This search goes through 14 crystals of four elements until one reaches a transverse speed of sound of 3.0 km/s within 0.1 km/s. Calculations use SevenNet-0 in SevenNet, one candidate at a time. For each candidate, the mean nearest-neighbour distance is already known from previous calculations:

\begin{tabular}{lr}
\hline
candidate & mean nearest-neighbour distance (Å) \\
\hline
Ba2NbFeO6 (Amm2) & 2.16 \\
Cs3Mg3Br5Cl4 (P-1) & 2.83 \\
Ni2PtRh2Ru (C2/m) & 2.62 \\
Na2YTe2F (Cmmm) & 2.76 \\
Sc9In2SnB3 (P-3m1) & 2.53 \\
TiTaCo9Mo (P4mm) & 2.53 \\
CoNi2RuSi8 (R3m) & 2.33 \\
Sc2AlInO6 (R3) & 2.00 \\
Ba2CeRuO6 (Fm-3m) & 2.24 \\
Ga3InSb2As2 (Cmm2) & 2.59 \\
HfTiNbN3 (P3m1) & 2.18 \\
In3SbAsP (P3m1) & 2.65 \\
Tl2Ag2AsCl (Pmn2\_1) & 2.68 \\
CaZn6CdS8 (P-42m) & 2.41 \\
\hline
\end{tabular}

Earlier results for crystals of four elements show that those with a larger mean nearest-neighbour distance mostly have a lower transverse speed of sound. This guides the choice of the next candidate. The first candidate is Ga3InSb2As2, with a transverse speed of sound of 1.8 km/s. Since the value is too low, we choose Ba2CeRuO6, whose mean nearest-neighbour distance is smaller at 2.24 Å. The result is 2.7 km/s. A straight line through the two latest results suggests a mean nearest-neighbour distance of about 2.12 Å. The next run is for Ba2NbFeO6, at 2.16 Å, and gives 3.2 km/s. A straight line through the last two results puts the target at a mean nearest-neighbour distance of about 2.19 Å. Of the remaining candidates, HfTiNbN3 comes nearest (2.18 Å) and gives 3.1 km/s. This crystal matches the target of 3.0 km/s, and the search ends after four runs.